## Searching crystals of space group P-4m2 for a wanted band gap

Among 13 crystals of space group P-4m2, we want one whose band gap comes to 2.574 eV, within 0.100 eV. The calculations use revPBE in GPAW, one candidate at a time. A different method, PBEsol, was used earlier to relax the crystal structures.

For every candidate, the mean atomic mass is known in advance:

```
candidate,mean atomic mass (u)
ScTaO4,48
LiCuPbN2,61
MnZnTe2,94
CdZnS2,60
AlTlSb2,119
TaAlO4,45
Fe2Co3Ni3,58
Mn2FeNi4Pd,63
Al2BiAs,84
YTaO4,56
Zn2TeSe,84
TaGe2Pb,133
Zr3HfO8,48
```

Here is a helpful pattern from earlier results: among crystals of space group P-4m2, the band gap mostly falls as the mean atomic mass rises. So we let the mean atomic mass guide our choice.

First we calculate AlTlSb2 and get a band gap of 0.000 eV. We are below the target, which points to a lower mean atomic mass. The next candidate is Mn2FeNi4Pd, with a mean atomic mass of 63 u, and it gives 0.000 eV. That is too low, so next we try a crystal with a lower mean atomic mass: ScTaO4, whose mean atomic mass is 48 u. It gives 2.609 eV. This crystal matches the target of 2.574 eV, so we are done after three runs.